# Si9Ge (R3m): tuning the uniaxial stress through the strain along [1-100] under uniaxial stress

For Si9Ge (R3m), the uniaxial stress depends on the strain along [1-100] under uniaxial stress. The aim is a uniaxial stress of -3.081 GPa, within 0.300 GPa. We calculate it with PBE in VASP. Calculations are available only at the following settings: -2, -1, +1 and +2 %.

The first run, at -1 %, gives -1.577 GPa.
The current value is too high. We recall that more stretching needs more tensile stress. This points to -2 % as the next setting, and the calculation gives -3.160 GPa.
The result is close enough to -3.081 GPa. The search is complete after two runs.